**Biaxial strain in the (010) plane as a control on the density of MgZnO2 (Cm)**

The aim is to find the biaxial strain in the (010) plane at which MgZnO2 (Cm) attains a density of 4.18 g/cm³, to within 0.01 g/cm³. Calculations with PBEsol in VASP 6.6.1 provide the answer. Only the settings -1, 0, +1 and +2 % enter the calculations, so the answer must come from among them.

We begin at 0 % and obtain 4.26 g/cm³. The value so far is too high. Since stretching a crystal usually lowers its density, the search moves to +1 %, which gives 4.22 g/cm³. The two most recent runs define a straight line that meets the target at about +2.0 %. The run at +2 %, the nearest available setting, gives 4.18 g/cm³. The value now falls within the tolerance, which ends the search after three runs.